## Biaxial strain in the (0001) plane as a route to a target density in Si2Ge2SnC (P3m1)

The aim is to find the biaxial strain in the (0001) plane at which Si2Ge2SnC (P3m1) has a density of 4.832 g/cm³, within 0.020 g/cm³. Each run is an LDA calculation in CP2K. The search is limited to the settings -2, -1, 0, +1 and +2 %, since runs are possible there and nowhere else.

The first setting is 0 %, and it gives 4.920 g/cm³. The current result is too high, and stretching a crystal usually lowers its density. The search therefore continues with +2 %, which gives 4.760 g/cm³.

A straight line through the last two runs reaches the target at about +1.1 %. The nearest available setting is +1 %, which gives 4.839 g/cm³. This is within the tolerance, and the search ends after three runs.